Using PBEsol in the unnamed plane-wave code, I calculate the electronic permittivity of one candidate at a time, looking among 11 crystals of space group Cmmm for a value of 2.23 within 0.09.

The table below lists the minimum direct gap of every candidate, taken from earlier calculations.

| candidate | minimum direct gap (eV) |
|---|---|
| Sc2InF9 | 5.9 |
| LaSc2F9 | 6.2 |
| RbKAl2Br8 | 2.2 |
| SnSiO4 | 2.1 |
| RbKAl2Cl8 | 3.6 |
| RbKAl2F8 | 7.1 |
| RbKAl2H8 | 2.3 |
| Sc2BiF9 | 4.6 |
| BaMgC4 | 2.2 |
| SiGeSn2O8 | 1.4 |
| Ba3HfTi2O9 | 2.2 |

Among crystals of space group Cmmm, a larger minimum direct gap has mostly gone with a lower electronic permittivity in earlier results. This guides which candidate I try next. Starting with BaMgC4, I obtain 3.66. That is too high, so I turn to a crystal with a larger minimum direct gap: Sc2BiF9, at 4.6 eV. It gives 2.40. The result is above the target. Next is Sc2InF9, whose minimum direct gap is larger at 5.9 eV. It gives 2.21. This crystal meets the target, which ends the search after three runs.